Our goal is to find, among 11 crystals with the Heusler structure, a crystal with a minimum optical phonon frequency of 80 cm⁻¹, to within 4 cm⁻¹. The minimum optical phonon frequency is calculated with PBE in VASP, one candidate at a time. We start from what earlier calculations tell us about the mean nearest-neighbour distance of each candidate:

| candidate | mean nearest-neighbour distance (Å) |
|---|---|
| CuRh2Sn | 2.69 |
| LaMgAg2 | 3.15 |
| InNi2Sn | 2.75 |
| ScZn2Au | 2.78 |
| MgInAg2 | 2.93 |
| TaWMo2 | 2.77 |
| LiGa2Ag | 2.79 |
| CdFeCo2 | 2.58 |
| Al2CuRh | 2.60 |
| InSn2Sb | 3.32 |
| MnNi2Sn | 2.62 |

Earlier results give a useful rule for crystals with the Heusler structure: where the mean nearest-neighbour distance is larger, the minimum optical phonon frequency is mostly lower. We let this guide the choice. First up is MnNi2Sn, with a minimum optical phonon frequency of 131 cm⁻¹. Too high. MgInAg2, whose mean nearest-neighbour distance is 2.93 Å, is larger in mean nearest-neighbour distance and gives 79 cm⁻¹. That settles it: this is the crystal we were looking for, found after two runs.